**Finding the biaxial strain in the (100) plane that gives ZrSnSe2S2 (Pm) a set volume per atom**

Find, with PBE+D3(BJ) in GPAW, the biaxial strain in the (100) plane that gives ZrSnSe2S2 (Pm) a volume per atom of 24.21 Å³ within 0.02 Å³. Only the settings 0, +1.2, +2.4 and +3.6 % are available for runs.

A first run at 0 % yields 23.94 Å³. Because stretching a crystal usually gives it more volume, a value that is too low calls for +1.2 %. Result: 24.20 Å³. The target of 24.21 Å³ is met within the tolerance, and the search stops here.